The question is which of 14 crystals that contain antimony has an effective hole mass of 2.1 mₑ within 0.1 mₑ. To answer it, we calculate the effective hole mass with PBE+D3(BJ) in GPAW, taking the candidates one by one.

Each candidate's band gap is already available from earlier calculations, and the table below sets these values out.

```
candidate             band gap (eV)
Al2SbAs (Pmn2_1)                0.9
Al3Sb2As (Imm2)                 1.1
Sb4TeSe3S2 (Cm)                 0.3
Ca2Sb2Te5 (P-3m1)               0.4
Sb4SeS3I4 (Pm)                  1.4
Bi4Sb4Te5SeS6 (Pm)              0.5
Al3Ga3Sb3As2P (P31m)            0.3
ScSbTe2Se (Cm)                  0.4
SbAsSeSI2 (Pm)                  1.2
Nb2BiSbCl16 (C2)                1.5
SbAsF6 (Pm)                     4.7
ScSbTe2Se (P2_1/m)              0.6
BiSbS2Br2 (Pmn2_1)              1.7
SbI3Cl7F (P1)                   1.2
```

Earlier results for crystals that contain antimony show that those with a larger band gap mostly have a larger effective hole mass, and this guides our choice among the candidates.

The first candidate is Al3Ga3Sb3As2P, and the calculation gives an effective hole mass of 0.2 mₑ.

Since the value is too low, the search turns to a larger band gap, choosing BiSbS2Br2 (1.7 eV). It gives 0.9 mₑ.

To raise the result, a candidate with a larger band gap is selected: SbAsF6 (4.7 eV), giving 2.1 mₑ.

This crystal thus meets the target of 2.1 mₑ within the tolerance, and the search is complete after three runs.